### A target band gap among crystals of space group R3

Out of 11 crystals of space group R3, one is sought whose band gap equals 1.6 eV within 0.1 eV. The band gap is computed candidate by candidate with MS2 in GPAW 26.7.0. Before these calculations, all structures had been relaxed with r2SCAN. The table below lists the candidates together with their mean atomic mass, which is already known.

| candidate | mean atomic mass (u) |
|---|---|
| Sc2GaInSe6 | 75 |
| LuAlGa2O6 | 44 |
| Sc2GaInS6 | 47 |
| SiGe7 | 67 |
| Si5Ge7 | 54 |
| Ag3SBr | 87 |
| LuAlGa2S6 | 53 |
| Lu3GaO6 | 69 |
| ScGa3O6 | 35 |
| Ta3Nb3GaPt | 136 |
| Sc2GaInO6 | 37 |

For crystals of space group R3, the band gap has mostly decreased as the mean atomic mass increased in earlier results. The choice of the next candidate follows this pattern.

First, Si5Ge7 is examined. Its band gap is 0.7 eV. This result is too low. A crystal with a lower mean atomic mass is taken next. This is Sc2GaInO6, with a mean atomic mass of 37 u, and it gives 3.5 eV. Fitting a straight line through the last two results points to a mean atomic mass of about 49 u. Sc2GaInS6 is the closest candidate left, at 47 u, and gives 2.0 eV. A linear estimate from the last two results places the target near a mean atomic mass of 50 u. The closest remaining candidate is LuAlGa2S6, at 53 u. Its result is 1.5 eV. This crystal meets the target of 1.6 eV within the tolerance. Four runs were needed in total.